For VAlAs2I2 (Amm2) we seek the strain along [100] under uniaxial stress that brings its mean nearest-neighbour distance to 2.669 Å, allowing a tolerance of 0.001 Å. The calculations are run with PBE+D3(BJ) in VASP. Runs are available at -3, -1.5, 0, +1.5 and +3 % only, so the answer must be sought among these settings.

At -1.5 % the calculation gives 2.672 Å. Our value is too high at this stage. Since stretching a crystal usually moves its atoms apart, the next setting to try is -3 %, and it gives 2.669 Å. That result is close enough to the target of 2.669 Å, and the search ends after two runs.